For Ge2SnPb5C4 (P3m1), we search for the pressure that gives a volume per atom of 19.63 Å³, with a tolerance of 0.03 Å³. The calculations use LDA in CP2K 2026.2. The available settings are 0, 0.5, 1 and 2 GPa. Nothing in between can be computed.

Our starting point is 0.5 GPa, with a result of 20.02 Å³. We know that pressure lowers the volume per atom. With the current value too high, that points towards 2 GPa, and the run there gives 19.62 Å³. This is within the tolerance of the target, so the search stops here. For the record, interpolation between runs gives about 1.963 GPa for exactly 19.63 Å³.